**Searching crystals of space group C2 for a target minimum direct gap**

Search over 11 crystals of space group C2 for a minimum direct gap of 1.7 eV, within 0.2 eV. One HSE06 calculation per candidate, run in VASP 6.6.1. The calculations used structures previously relaxed with r2SCAN. The mean atomic mass is already known for every candidate:

| candidate | mean atomic mass (u) |
|---|---|
| Ga2In3As5 | 86 |
| Lu3Y3Ta2O14 | 63 |
| SnC3O8 | 24 |
| Sc6AlGaN8 | 30 |
| LuScSi2O7 | 35 |
| ScGa2In3N6 | 51 |
| Zn4Hg2Te4SeS | 107 |
| Y3Ta2Al3O14 | 42 |
| Ga2In3Sb5 | 109 |
| Ga2In3P5 | 64 |
| Li3Cu5O4 | 34 |

The choice of candidates follows a trend seen earlier for crystals of space group C2. Those with a higher mean atomic mass mostly have a smaller minimum direct gap.

Run 1, Y3Ta2Al3O14: 5.1 eV.

Too high. Zn4Hg2Te4SeS, whose mean atomic mass is 107 u, is higher in mean atomic mass and gives 1.1 eV.

Too low. Ga2In3P5, whose mean atomic mass is 64 u, is lower in mean atomic mass and gives 1.8 eV.

That is within the tolerance around the target of 1.7 eV, so this crystal is the answer. The search took three runs.